### The band gap of crystals of space group I4_1/amd and the selection of a candidate

In this section, 11 crystals of space group I4_1/amd were searched for one with a band gap of 2.1 eV to within 0.1 eV. The runs were made one after another with PBEsol in Quantum ESPRESSO 7.5. Values of the mean nearest-neighbour distance, known for each candidate from earlier work, are given in the table below.

| candidate | mean nearest-neighbour distance (Å) |
|---|---|
| WMoSi4 | 2.59 |
| YAlN2 | 2.04 |
| YScN2 | 2.27 |
| CrCdO4 | 1.75 |
| TiB | 2.09 |
| CaCrO4 | 1.77 |
| ZnCr2O4 | 1.96 |
| WB | 2.10 |
| BaLi4N2 | 2.09 |
| ZrSnO4 | 1.97 |
| TiO2 | 1.93 |

Previous results had indicated that, among crystals of space group I4_1/amd, a larger mean nearest-neighbour distance usually meant a smaller band gap, and candidates were chosen with this in view.

The first crystal calculated was WB. Its band gap came out at 0.0 eV. Since the result was too low, the search moved to CrCdO4, a crystal with a smaller mean nearest-neighbour distance of 1.75 Å. Its value was 2.1 eV. It was thus the crystal that had been looked for, with a result matching the target of 2.1 eV.